## Finding the share of Pd replaced by Rh that gives Pd (fcc) the wanted mean nearest-neighbour distance

Using PBE in SIESTA, we look for the share of Pd replaced by Rh at which Pd (fcc) reaches a mean nearest-neighbour distance of 2.7514 Å, allowing 0.0040 Å either way. Runs can only be done at the following settings: 0, 25, 50, 75 and 100 %.

The first run, at 75 %, gives 2.7277 Å. That is too low, and from one run we cannot tell which way to go, so the second run is at 100 %. It gives 2.7096 Å.

The last two runs, joined by a straight line, point to about 42 %. So we take 50 %, the closest available setting, which gives 2.7406 Å. A linear estimate based on the last two runs lands at about 33 %. The run at the nearest setting, 25 %, gives 2.7608 Å. So the target of 2.7514 Å is bracketed by two neighbouring settings, 25 % and 50 %, without either being close enough. The closest result is 2.7608 Å, for 25 %. A linear estimate between the two puts the crossing at about 37 %.